The task is to find, among 14 crystals of space group R3m, a crystal whose density is 5.295 g/cm³ within 0.100 g/cm³. Each candidate is computed in turn with PET-MAD-S 1.6 in UPET.

The mean atomic mass of each candidate is already known and listed below.

```
candidate    mean atomic mass (u)
Al2Ga2InSb5                 91.70
AlIn4As5                    86.09
AlGa3AsP3                   50.50
InBN2                       38.41
KNa2Au3Sb2                 114.94
AlAgSeS                     61.47
GaIn6Te6Se                 114.52
Zn4Te3Se                    90.41
AlInTeC                     70.35
GaAl3As4                    56.29
MgSiN2                      20.10
Pd5SnPb                    122.57
AlIn4As4P                   81.69
GaBAsP                      46.61
```

To guide the choice, we use a trend from earlier results for crystals of space group R3m: those with a higher mean atomic mass mostly have a higher density.

For Zn4Te3Se, the first candidate, the result is 5.549 g/cm³. To bring the result down, the search picks a crystal with a lower mean atomic mass: AlIn4As5 (86.09 u). It gives 5.245 g/cm³. With this crystal the search ends after two runs.